The task is to find, among 9 crystals that contain sulfur, a crystal with a band gap of 2.440 eV, within 0.030 eV. We calculate the band gap for one candidate after another, with G0W0@PBE in VASP. We take the crystal structures as relaxed earlier with r2SCAN+D3(BJ). Below, the candidates are listed with their mean atomic mass, which we know beforehand.

```
candidate	mean atomic mass (u)
ZrSn2S6 (P-3m1)	58
W2Se3S (R3m)	106
W3MoTe3SeS4 (Pm)	103
GaS (P6_3/mmc)	51
Bi2S3 (C2/m)	103
WMo3Se2S6 (Pm)	68
Se5S (P1)	71
W3MoTe2SeS5 (Pm)	95
Sn3Se4S2 (P-3m1)	82
```

To choose among the candidates, we use a trend seen in earlier results for crystals that contain sulfur: those with a higher mean atomic mass mostly show a smaller band gap.

We start the search with W2Se3S and obtain 1.418 eV.

This is too low, so we turn to a crystal with a lower mean atomic mass: ZrSn2S6, whose mean atomic mass is 58 u. It gives 1.910 eV.

The result is below the target. We therefore choose a candidate with a lower mean atomic mass, namely GaS at 51 u, and obtain 2.444 eV.

That matches the target of 2.440 eV, so this is the crystal we wanted, and the search is complete after three runs.